In this exercise we ask at which strain along [100] under uniaxial stress the uniaxial stress of Cu4O3 (I4_1/amd) reaches 1.30 GPa, within 0.10 GPa. We answer it with MACE-MPA-0 calculations in MACE. For this exercise, a calculation can be done at -1.5, -0.75, +0.75 and +1.5 %, but not in between or beyond these values.

The first run, at −0.75 %, gives −0.65 GPa. The current value is too low, and more stretching needs more tensile stress. Both together point to +0.75 % as the next setting. Running it gives 0.65 GPa. From the last two results, a straight line suggests about +1.50 %. So we try +1.5 %, the nearest available setting. The result is 1.29 GPa. That is within the tolerance of the target, so no further runs are needed.